Target: a volume per atom of 13.48 Å³, within 0.50 Å³. Candidates: 12 crystals that contain tin. Each is calculated in turn with SevenNet-l3i5, using SevenNet.

The table lists the known mean atomic mass of each candidate.

| candidate | structure | mean atomic mass (u) |
|---|---|---|
| Mg4SiGe2SnO12 | P1 | 29.06 |
| Mg4GeSn | P4/mmm | 48.09 |
| SrZrTiSnO6 | F-43m | 44.14 |
| TiSnO2 | R-3m | 49.64 |
| Sr2ZrSnO6 | Pmm2 | 48.12 |
| SiSnCO6 | P2 | 28.31 |
| Ca3SnN | Pm-3m | 50.59 |
| HfSiSnO6 | P2 | 46.81 |
| Ge3Sn4C | P-43m | 88.09 |
| Sn4SeS7 | R3m | 64.85 |
| Si5Ge3Sn4 | Cm | 69.43 |
| GeSnN2 | Ima2 | 54.84 |

For crystals that contain tin, a higher mean atomic mass has mostly gone with a larger volume per atom in earlier results, and the choice follows this.

1. First candidate: Mg4SiGe2SnO12, with 11.43 Å³.
2. Since the value is too low, the next candidate has a higher mean atomic mass: SrZrTiSnO6, with 44.14 u. Result: 13.46 Å³.

The target of 13.48 Å³ is met by SrZrTiSnO6, at 13.46 Å³.